The aim was to find the pressure at which the lattice parameter c of LuAuSn (P6_3mc) reached 7.2375 Å, within 0.0100 Å. Each run was a PBEsol calculation in VASP 6.6.1. Runs were possible only at 0, 1.5, 3, 4.5 and 6 GPa.

The first run, at 1.5 GPa, gave 7.1811 Å.

At this point the result was too low. It is known that pressure usually shortens the lattice parameters, so the search moved to 0 GPa. This gave 7.2428 Å. This met the target within the tolerance. In all, two runs were made.